On the choice of thickness of a film with (110) faces for a given electron affinity of ScN (rock salt)

This search seeks the thickness of a film with (110) faces for which ScN (rock salt) has an electron affinity of 3.20 eV, with a tolerance of 0.04 eV. Each run is a PBE calculation performed in Quantum ESPRESSO. Within this study, a crystal can be evaluated at 6.4, 9.6, 12.8 and 16 Å only.

At 12.8 Å, the initial calculation yields 3.11 eV. The value is too low. Since one run alone does not indicate the direction, a further calculation is performed at 6.4 Å. It yields 2.52 eV. Since the last change led away from the target, 16 Å, on the other side, is tried next and gives 3.22 eV. With 3.22 eV at 16 Å, the target of 3.20 eV is met. The search required three runs.